Problem: find the biaxial strain in the (100) plane at which the mean nearest-neighbour distance of WMo2TeO12 (P4) reaches 1.8431 Å within 0.0005 Å. The mean nearest-neighbour distance is calculated with r2SCAN in the unnamed code. Calculations are available only at the following settings: -2.25, -1.5, -0.75 and 0 %.

The search begins at 0 %, where the value obtained is 1.8485 Å.

The current result is too high, and stretching a crystal usually moves its atoms apart. The search therefore moves to −1.5 %. Result: 1.8434 Å. The result, 1.8434 Å at −1.5 %, lies within the tolerance. The search ends after two runs.